# Crystals that contain magnesium selected by their band gap

The aim is to find, among 11 crystals that contain magnesium, a crystal with a band gap of 1.52 eV, allowing 0.20 eV. Calculations with HSE06@PBE in GPAW 26.7.0 are done for one candidate after another. The geometries were taken from an earlier relaxation with PBE.

The table below lists the mean atomic mass of each candidate, which is already known.

```
candidate                  mean atomic mass (u)
CaMgRh4O8 (F-43m)                         43.14
YMgGaO4 (I4mm)                            35.28
Mg4NbInO8 (I-4)                           30.92
MgHfSi2O7 (C2)                            33.72
RbMgF3 (cubic perovskite)                 33.35
Mg3HgO4 (Cmmm)                            42.19
SrMg2Bi2 (P-3m1)                         110.84
MgHg3SeS3 (Pm)                           100.15
MgCd4Te5 (Imm2)                          111.19
Mg3In2N4 (C2/c)                           39.84
MgCl2 (rutile)                            31.74
```

Within crystals that contain magnesium, earlier results link a higher mean atomic mass to a smaller band gap in most cases, which offers a guide for the search.

A first calculation on RbMgF3 yields 9.14 eV. Being above the target, this result leads us to MgCd4Te5, which has a higher mean atomic mass of 111.19 u. The calculation returns 1.57 eV. The search thus ends with this crystal, which matches the target of 1.52 eV within the tolerance. In total it took two runs.